### Among crystals that contain tellurium, a crystal with a given band gap

Which of 10 crystals that contain tellurium has a band gap of 0.35 eV, within 0.04 eV? The band gap is calculated with BEEF-vdW in VASP for one candidate at a time. All structures had first been relaxed with HSE06. Each candidate's mean atomic mass is known beforehand and appears in the table below.

```
candidate      structure  mean atomic mass (u)
Zn4CdTe4Se          Imm2                 96.33
Sr5TeSe4            I4/m                 88.16
LaBiTeO2            I4mm                101.50
Ag2HgSiTeSe2O         Cm                 93.24
SnPb4TeSe4           R3m                139.10
Ag2HgSiTe2SeO         Cm                 99.32
Pb6Te3SeS2          Pmmm                147.42
Mg2Cd3Te3Se2          Cm                 92.66
Pb2TeSe             C2/m                155.24
Ag2HgSiTe3O           Cm                105.40
```

For crystals that contain tellurium, earlier results indicate that the band gap is mostly smaller where the mean atomic mass is higher. The search uses this as a guide.

Calculated first, Mg2Cd3Te3Se2 gives 1.14 eV. Next, because the value is too high, comes SnPb4TeSe4, whose mean atomic mass of 139.10 u is higher. Its result is 0.38 eV. Since this is within the tolerance of the target value, this crystal is the one that was looked for, found after two runs.